Finding the biaxial strain in the (0001) plane at which MoSe2 (P6_3/mmc) reaches a given minimum direct gap

In this exercise we look for the biaxial strain in the (0001) plane at which MoSe2 (P6_3/mmc) has a minimum direct gap of 1.456 eV, within 0.010 eV. The calculations are done with PBE+D3(BJ) in VASP. We are restricted to the settings -2, -1, 0, +1 and +2 %, and no other runs can be performed.

Our first run is made at +1 %, and it gives 1.364 eV. The value is below the target. Since one run alone does not show the direction, we try −1 % next and obtain 1.558 eV. The straight line through the two latest runs meets the target at about +0.1 %. Taking the nearest available setting, 0 %, we find 1.458 eV. This falls within the tolerance, and with it the search ends after three runs in all.

The table below lists all the runs described above, in the order in which they were made.

\begin{tabular}{lr}
\hline
strain (\%) & minimum direct gap (eV) \\
\hline
1 & 1.364 \\
-1 & 1.558 \\
0 & 1.458 \\
\hline
\end{tabular}